## Longitudinal speed of sound of Zn2Al3GaO8 (R-3m) as a function of share of Al replaced by In

Which share of Al replaced by In gives Zn2Al3GaO8 (R-3m) a longitudinal speed of sound of 7.60 km/s, within 0.20 km/s? This is found by calculation, with MACE-MPA-0+D3(BJ) in MACE. The available settings are 0, 33.3, 66.7 and 100 %, and no others.

The first run, at 66.7 %, gives 6.55 km/s. This falls short, but a single run gives no direction. A second run, at 33.3 %, gives 7.12 km/s. The last two runs, joined by a straight line, point to about 5 %. The run is made at 0 %, the nearest setting, and gives 8.05 km/s. The results for 0 % and 33.3 % lie on either side of 7.60 km/s. These are adjacent settings, so there is nothing left to try, and neither is within the tolerance. Of the two, 0 % comes closer with 8.05 km/s. Interpolating linearly gives about 16 % for the target.